## Finding the pressure that gives Ti2TaVSi4 (Pmm2) a target volume per atom

The target is a volume per atom of 13.41 Å³ for Ti2TaVSi4 (Pmm2), within 0.05 Å³. We calculate with PBEsol in GPAW to locate the pressure that gives it. Runs are available at 0, 4, 8, 12 and 16 GPa and at no other setting.

The first run, at 0 GPa, gives 14.22 Å³. The value so far is too high. Since pressure lowers the volume per atom, the search moves to 4 GPa, which gives 13.88 Å³. A straight line through the two latest points meets the target near 9.5 GPa. At 8 GPa, the closest available setting, we obtain 13.57 Å³. The step helps but not enough. A run further on, at 12 GPa, returns 13.30 Å³. The search ends without a suitable setting. The target of 13.41 Å³ lies between the results for 8 GPa and 12 GPa, which are neighbours, but neither falls within the tolerance. The closest is 12 GPa, with 13.30 Å³, and a straight line between the two results reaches the target at about 10.4 GPa.